The aim was to find the pressure for which the lattice parameter c of MgZnBrN (R3m) equals 18.2230 Å within 0.0090 Å. All runs used r2SCAN+rVV10 in VASP 6.6.1. Calculations are available only at the following settings: 0, 0.5, 1 and 1.5 GPa.

An initial calculation at 0.5 GPa yields 18.2905 Å. Because pressure usually shortens the lattice parameters, a value that is too high indicates on which side the target lies. The next run was therefore made at 1 GPa and yielded 18.2265 Å. With the target of 18.2230 Å reproduced within the tolerance, the search is complete.